### Search over pressure for a chosen mean nearest-neighbour distance of AlGaIn2O6 (R3)

I want the pressure at which AlGaIn2O6 (R3) has a mean nearest-neighbour distance of 1.925 Å, to within 0.002 Å. The runs are PBEsol calculations in VASP. I can only run the calculations at 0, 3, 6, 9 and 12 GPa.

First run at 0 GPa: 1.958 Å. The last result is too high, and pressure usually brings the atoms closer together. I therefore chose 3 GPa as the next setting. Result: 1.949 Å.

From a straight line through the last two runs the target should lie at about 11.0 GPa. At 12 GPa, the closest I can use, I get 1.925 Å. That is inside the tolerance, and I need no further runs.